### Candidates from crystals of space group P4_32_12 with a prescribed minimum direct gap

This section describes a search among 9 crystals of space group P4_32_12 for a minimum direct gap of 1.9 eV (tolerance 0.2 eV). Candidates were calculated sequentially with r2SCAN in VASP.

The volume per atom of each candidate, as known from earlier calculations, is listed in the table below.

```
candidate	volume per atom (Å³)
C	5.622
CO2	7.530
Na2Zn2O3	12.693
SiO2	14.337
GeO2	14.722
Cu2S	14.559
Ge	20.965
Ba3Sn2	40.136
CdP2	23.335
```

Among crystals of space group P4_32_12, a larger volume per atom has in earlier results mostly gone with a smaller minimum direct gap. The selection of candidates was guided accordingly. The first candidate is CO2, for which the minimum direct gap comes out at 7.5 eV. As the result exceeds the target, we turned to CdP2, whose volume per atom is larger (23.335 Å³). The calculated value is 1.8 eV. This crystal is therefore the one sought, and the search ends here.